The aim was to find the strain along a shortest lattice vector under uniaxial stress at which the minimum direct gap of Mo3Te2S4 (single layer) came to 1.58 eV, within 0.01 eV. The runs used PBEsol in SIESTA. Only a fixed set of settings was available for the simulations: -1.6, -0.8, 0, +0.8 and +1.6 %.

A first calculation at 0 % yielded 1.62 eV. The value was above the target, but one run gave no direction, so the next was made at -1.6 %, giving 1.64 eV. That step went the wrong way, so the next run was at +1.6 %, on the other side. It gave 1.55 eV. The last two runs, joined by a straight line, pointed to roughly +0.53 %. At +0.8 %, the closest setting on offer, the result was 1.58 eV. This matched 1.58 eV closely enough, and the search was complete.